Searching among crystals that contain yttrium for a wanted mean nearest-neighbour distance

We search among 12 crystals that contain yttrium for one whose mean nearest-neighbour distance equals 2.13 Å to within 0.03 Å. Each candidate is calculated in turn, using r2SCAN+rVV10 in the unnamed plane-wave code. For each candidate, the mean atomic mass is known in advance, as shown in the following table.

```
candidate            mean atomic mass (u)
YSc5N6 (C2/m)                        33.1
YAl5N6 (C2/m)                        25.7
YSc2AlO6 (R3)                        30.2
Y2ScAl3N6 (C2/m)                     32.3
YSc3AlN5 (R3m)                       32.1
YAl2N3 (P-3m1)                       30.8
Y5Sc3In4N12 (I-4m2)                  50.3
Y2O3 (R-3c)                          45.2
YP5 (P2_1/m)                         40.6
Y4NiPt3Sb4 (P-43m)                  123.9
Y2GeI2 (R-3m)                       100.8
Y2ScAlO6 (P-6m2)                     34.6
```

Among crystals that contain yttrium, a higher mean atomic mass has mostly gone together with a larger mean nearest-neighbour distance in earlier results, and the search uses this to decide which candidate to try. The first candidate is Y5Sc3In4N12, and its mean nearest-neighbour distance comes out as 2.30 Å. Because the last value is too high, the next candidate should have a lower mean atomic mass. YSc5N6, at 33.1 u, is chosen and yields 2.25 Å. Since the value lies above the target, we turn to a crystal with a lower mean atomic mass, namely YAl5N6 with 25.7 u, and obtain 2.03 Å. A straight line through the last two results puts the target at a mean atomic mass of about 29.1 u. Of the candidates left, YSc2AlO6 comes nearest, at 30.2 u, and it gives 2.00 Å. YSc2AlO6 brings the value further from the target, contrary to the guide. The mean atomic mass is therefore not all that counts, and the search continues. Being below the target, the result points toward a higher mean atomic mass, so we calculate Y2ScAl3N6 (32.3 u) and find 2.13 Å. With that, the search is over, since this crystal matches the target within the tolerance after five runs.